Target lattice parameter a of InS (single layer) and the share of In replaced by Ga that yields it

For InS (single layer), we vary the share of In replaced by Ga until the lattice parameter a matches 3.56 Å within 0.01 Å. All runs use PBEsol in VASP 6.6.1. The available settings are limited to 0, 25, 50, 75 and 100 %.

The first run, at 75 %, gives 3.63 Å. Since one run alone does not reveal the direction and the value is too high, we try 100 % next and obtain 3.56 Å. This lies within the tolerance of the target, and the search ends here.